## Which of the crystals of space group C2/m has the required formation energy?

Among 10 crystals of space group C2/m, which one has a formation energy equal to -1.8083 eV/atom, to within 0.0600 eV/atom? We answer this by calculating the formation energy of candidates in turn, using PBE in SIESTA.

We begin with the mean nearest-neighbour distance of each candidate, known from previous calculations and set out below.

| candidate | mean nearest-neighbour distance (Å) |
|---|---|
| Fe3CoPt4 | 2.677 |
| GaAuS2 | 2.513 |
| ZrW5N6 | 2.101 |
| TiIr3O8 | 1.978 |
| Hf4CN3 | 2.276 |
| Mg6SbAsP2 | 2.641 |
| Na6ZnTl2 | 3.063 |
| Ga2In2SiO8 | 1.879 |
| Sr2NbInN4 | 2.301 |
| HfTi2WC4 | 2.186 |

We are guided by earlier results for crystals of space group C2/m: within this group, a larger mean nearest-neighbour distance mostly goes with a higher formation energy. The first candidate is Fe3CoPt4, whose formation energy comes out at -0.2352 eV/atom. Since the value is too high, we choose TiIr3O8, with a smaller mean nearest-neighbour distance of 1.978 Å, and obtain -1.3941 eV/atom. The result is above the target. The next candidate should have a smaller mean nearest-neighbour distance, and Ga2In2SiO8, at 1.879 Å, gives -1.8122 eV/atom. That matches the target of -1.8083 eV/atom, so this crystal is the one sought.